I searched for the biaxial strain in the (10-10) plane at which the volume per atom of NbP (WC type) is 15.54 Å³, give or take 0.02 Å³, using SCAN in GPAW 26.7.0. Only -2.25, -1.5, -0.75 and 0 % are available as settings for these runs.

First I tried 0 % and got 15.88 Å³. With the current value too high, and given that stretching a crystal usually gives it more volume, the sensible next step was -0.75 %. It produced 15.76 Å³. A straight line through the last two runs reaches the target at about -2.12 %. The nearest setting available is -2.25 %, which gave 15.53 Å³. This lands close enough to the target of 15.54 Å³, and the search ended after three runs.